The aim is the strain along [110] under uniaxial stress that brings the mean nearest-neighbour distance of SiC (zinc blende) to 1.8912 Å, within 0.0002 Å. Calculations with PBEsol in GPAW answer this. Calculations are available only at -2.4, -1.2, 0, +1.2 and +2.4 %.

Starting at -2.4 %, the result is 1.8719 Å. The value so far is too low. Since stretching a crystal usually moves its atoms apart, the next setting is 0 %, which gives 1.8899 Å. Right direction, but not far enough. The next run, at +1.2 %, gives 1.8907 Å. From a straight line through the last two results, the target lies at about +1.9 %. We run at +2.4 %, the nearest setting available, and obtain 1.8913 Å. The target of 1.8912 Å is thus met within tolerance, after four runs.